# Tuning the band gap of SiO2 (P6_3/mmc) through the share of Si replaced by Ti

The question is at which share of Si replaced by Ti the band gap of SiO2 (P6_3/mmc) reaches 3.688 eV, within 0.100 eV. It is answered by BEEF-vdW calculations in VASP. The crystal structures had been relaxed with HSE06 before these calculations. Runs may be carried out at 0, 25, 50, 75 and 100 %, and at no other settings.

A first run at 75 % gives 3.417 eV.

This lies below the target. To see which way to go, a second run is made at 50 %, which gives 4.145 eV. The search ends without a setting inside the tolerance. Of the two neighbouring settings 50 % and 75 %, whose results enclose the target of 3.688 eV, the closer one is 75 %, at 3.417 eV. Linear interpolation between them places 3.688 eV at about 66 %.